The task is to find which of 14 crystals of three elements has an electronic permittivity of 6.4, within 0.2. We calculate the electronic permittivity one candidate at a time with r2SCAN+D4 in the unnamed code. These calculations use structures previously relaxed with r2SCAN. Earlier calculations give the band gap of each candidate, as listed below.

```
candidate        band gap (eV)
NaMgF3 (Pnma)             8.04
AlPO4 (I-4)               6.50
CaMg3Se4 (Cm)             3.19
MgZnO2 (P3m1)             3.00
In2TeS (Pmn2_1)           1.46
MgCd2Se3 (Cc)             1.74
CuPN2 (I-42d)             2.12
BeCd2Se3 (Cc)             1.78
MgSiP2 (I-42d)            1.62
Ba2Ag2O3 (C2/m)           2.14
Ba2Cu2O3 (C2/m)           2.17
SrTe2O6 (Cmcm)            2.57
BiBrO (Pnma)              3.13
Zn2SeS (R3m)              2.06
```

The choice draws on earlier results for crystals of three elements: where the band gap is larger, the electronic permittivity is mostly lower. The first calculation, for MgSiP2, returns an electronic permittivity of 7.7. To bring the value down, we pick a crystal with a larger band gap, MgZnO2 at 3.00 eV. It gives 3.7. A straight line through the last two results puts the target at a band gap of about 2.07 eV. The closest remaining candidate is Zn2SeS, at 2.06 eV, and it gives 5.9. A linear estimate places the target at about 1.85 eV in band gap, so we run BeCd2Se3, whose band gap of 1.78 eV is nearest. The result is 6.3. That result matches the target within the tolerance, and this crystal is the one the search looks for.